The question was at which pressure the lattice parameter c of LaIn2SbO6 (P-3m1) comes to 12.2954 Å, within 0.0100 Å. We answered it with PBEsol calculations in VASP. The calculations are limited to 0, 1.5, 3 and 6 GPa.

The first run, at 1.5 GPa, gave 12.3285 Å.

So far the result is too high. It is known that pressure usually shortens the lattice parameters. The search therefore moves to 3 GPa. There the value is 12.2723 Å. The search ends without a suitable setting. The neighbouring settings 1.5 GPa and 3 GPa bracket the target of 12.2954 Å. Both results lie outside the tolerance. The nearer result is 12.2723 Å, obtained at 3 GPa. Linear interpolation places the target at about 2.4 GPa.